Calculations with PBE+D3(BJ) in VASP are used to find the strain along [1-100] under uniaxial stress at which the band gap of GaIn3Se4 (P3m1) is 0.388 eV, within 0.005 eV. The set of settings at which runs are possible is limited to -1.5, -1, -0.5 and 0 %.

The first run, at 0 %, gives 0.323 eV. The search began at an extreme of the available settings. The value obtained there was too low, which leaves only settings on one side. Of these, −1 % is taken next and gives 0.385 eV. The target, 0.388 eV, is thus reached within the tolerance after two runs.